## Finding the share of Pt replaced by Au that gives Pt (fcc) a chosen lattice parameter a

I want to find the share of Pt replaced by Au at which Pt (fcc) has a lattice parameter a of 4.08 Å, within 0.01 Å. For this I use PBEsol in Quantum ESPRESSO. For this question I work with the settings 0, 25, 50, 75 and 100 % only, because those are the ones at which a run can be done.

I begin at 0 %, which gives 3.91 Å. Since the first run sat at the edge of the range and fell short, I can only move in one direction. I take 50 % and obtain 3.99 Å. The value moved towards the target without reaching it, so I go further, to 75 %. It gives 4.03 Å. I have not gone far enough yet, although the direction is right. At 100 % I get 4.08 Å. That is within the tolerance, so I stop here.